The target is a bulk modulus of 143 GPa with a tolerance of 8 GPa, among 12 crystals of four elements. Calculations use SevenNet-l3i5 in SevenNet, one candidate at a time.

The volume per atom of every candidate is known from earlier calculations and listed below.

```
candidate	volume per atom (Å³)
HfIn2CdO6 (P-6m2)	14.3
Zr2HfCN2 (Immm)	12.4
Lu2Zn4CoPb4 (Pmm2)	22.0
Li3Mg2In2Ni (P-4m2)	17.5
AlGaCu2O4 (P-31m)	10.8
Rb3K3Au2O2 (P-4m2)	32.8
CdPbSb4O12 (P-31m)	14.4
AlGa2InO6 (Pm)	11.5
Cd2FeAgTe4 (Cm)	33.7
Cd7Te2Se2S3 (Imm2)	29.8
Ca2Zr2SO5 (Pmn2_1)	14.9
Cr6PdRuN2 (P4/mmm)	11.4
```

Earlier calculations on crystals of four elements show volumes per atom and bulk moduli mostly moving in opposite directions: a larger volume per atom tends to come with a lower bulk modulus. The search relies on this.

1. The first candidate is Cr6PdRuN2, with a bulk modulus of 272 GPa.
2. Since the value exceeds the target, we pick Lu2Zn4CoPb4, with a larger volume per atom of 22.0 Å³. Its result is 60 GPa.
3. The last two results, joined by a straight line, point to a volume per atom of roughly 17.9 Å³. Among those left, Li3Mg2In2Ni is closest at 17.5 Å³, and its result is 41 GPa.
4. Li3Mg2In2Ni goes against the rule of thumb, since its result lies further from the target. The volume per atom alone does not decide the outcome. To raise the value, the next choice has a smaller volume per atom: AlGa2InO6, with 11.5 Å³, giving 142 GPa.

That matches the target of 143 GPa, and the search among the crystals stops here.